The question was at which biaxial strain in the (100) plane the volume per atom of Li2PdO2 (Immm) reaches 10.79 Å³, to within 0.02 Å³. I've tried to answer it with PET-OMat-S calculations in UPET. I should mention that I'm limited to 0, +1, +2 and +3 %, and runs at any other setting aren't possible.

I started at 0 %, which gave 10.64 Å³.

Because stretching a crystal usually gives it more volume, a value that is too low tells you which side of the range to search. I therefore went to +1 % and got 10.80 Å³.

That falls within the tolerance, so no further runs were needed.